# Searching over the biaxial strain in the (001) plane for a wanted density in HfTiPb2O6 (Fm-3m)

The target for HfTiPb2O6 (Fm-3m) is a density of 8.90 g/cm³, within 0.02 g/cm³. The setting to find is the biaxial strain in the (001) plane, and MACE-MPA-0 calculations in MACE 0.3.16 are used for it. Keep in mind that runs are restricted to -1, 0, +1 and +2 %.

A first run at 0 % comes out at 9.12 g/cm³.

The value so far is too high. Since stretching a crystal usually lowers its density, the next setting to try is +2 %. It gives 8.89 g/cm³.

That matches 8.90 g/cm³ within the tolerance, so no more runs are needed.